Finding a given volume per atom among crystals that contain strontium

Among 13 crystals that contain strontium, the aim is one with a volume per atom of 16.40 Å³, within 0.40 Å³. Candidates are calculated one after another with PET-MAD-S 1.6 in UPET 0.3.1.

Below is the mean atomic mass of each candidate, which is already known.

| candidate | structure | mean atomic mass (u) |
|---|---|---|
| SrSnN2 | P4/nmm | 59 |
| SrMg2P2 | P-3m1 | 40 |
| SrHgN | P4_2/mmc | 101 |
| Ba2SrPt3Sb3 | R32 | 146 |
| SrHfCu2Sb4 | P4mm | 110 |
| SrCaZrNbO6 | F-43m | 41 |
| SrTiZn6Ge3 | P-6 | 68 |
| Sr2ZrHfO6 | P4/mmm | 54 |
| SrHfP6 | Cm | 56 |
| SrRu2As2 | I4/mmm | 88 |
| SrTiO3 | P4mm | 37 |
| SrAu4TeC | R3m | 145 |
| Sr3P2O8 | R-3m | 35 |

The choice of candidates rests on earlier results for crystals that contain strontium: those with a higher mean atomic mass mostly have a larger volume per atom. First candidate: SrCaZrNbO6, giving 13.53 Å³. The value is too low, so a higher mean atomic mass is needed. SrTiZn6Ge3, at 68 u, gives 17.40 Å³. The last two results give a linear estimate of about 61 u for the mean atomic mass. Among the remaining candidates, SrSnN2 is nearest at 59 u. It gives 16.61 Å³. This is the crystal I was looking for, so the search ends here.